Determination of the biaxial strain in the (001) plane that yields a target mean nearest-neighbour distance in WMoSe2S2 (Pm)

We determine the biaxial strain in the (001) plane at which the mean nearest-neighbour distance of WMoSe2S2 (Pm) reaches 2.4174 Å to within 0.0010 Å, using PET-OMAD-S+D3(BJ) calculations performed with UPET. The set of settings at which runs were possible comprises -1, 0, +1 and +2 % and no others.

The first run, at 0 %, gives 2.4242 Å. The current value is too high. As stretching a crystal usually moves its atoms apart, the appropriate next setting is -1 %, for which the calculation returned 2.4179 Å. The value thus meets the target of 2.4174 Å within the stated tolerance, and the search ends here after two runs.